Here we want to know what pressure brings the mean nearest-neighbour distance of C (diamond) to 1.5325 Å, within a tolerance of 0.0007 Å. Each step is a calculation with PBE using Quantum ESPRESSO. You cannot pick any value you like here. Runs are possible at 0, 4, 8 and 12 GPa, and at no other settings.

As a first run, we take 0 GPa. This gives 1.5461 Å.

So far the value is too high. Since pressure usually brings the atoms closer together, the next setting should lie on the side this points to, so we try 8 GPa. It gives 1.5369 Å.

Next, we draw a straight line through the last two points. It meets the target near 11.8 GPa, so we run at 12 GPa, the closest setting, and get 1.5326 Å.

Since this lies within the tolerance, no further runs are needed.